## Transverse speed of sound across crystals that contain indium: search for a target value

Among 9 crystals that contain indium, we look for one whose transverse speed of sound equals 2.3 km/s, within 0.1 km/s, calculating one candidate after another with PBE in Quantum ESPRESSO.

From earlier calculations, the mean nearest-neighbour distance of every candidate is already known:

| candidate | structure | mean nearest-neighbour distance (Å) |
|---|---|---|
| ScInO3 | R3c | 2.09 |
| InAlSb2 | P-4m2 | 2.75 |
| Al2GaInP4 | P-4m2 | 2.41 |
| In2MoO6 | P4_2/mnm | 1.98 |
| In3SbP2 | I-4m2 | 2.65 |
| InAs | wurtzite | 2.67 |
| AlGaInAs3 | P3m1 | 2.52 |
| Y2ScInN4 | C2/m | 2.34 |
| ScInN2 | P4/nmm | 2.25 |

Among crystals that contain indium, a larger mean nearest-neighbour distance mostly goes with a lower transverse speed of sound, according to earlier results. The search uses this to choose among the candidates.

First, we calculate In2MoO6 and obtain 3.3 km/s. Since the value is too high, the next choice is Y2ScInN4, with a larger mean nearest-neighbour distance of 2.34 Å. The calculation returns 4.0 km/s. For Y2ScInN4, the rule of thumb fails: the result moves away from the target. The mean nearest-neighbour distance is therefore only a rough guide, and we keep searching. To bring the result down toward the target, we choose a larger mean nearest-neighbour distance: InAlSb2 with 2.75 Å, giving 2.2 km/s. This crystal matches the target of 2.3 km/s, so no further candidate is needed.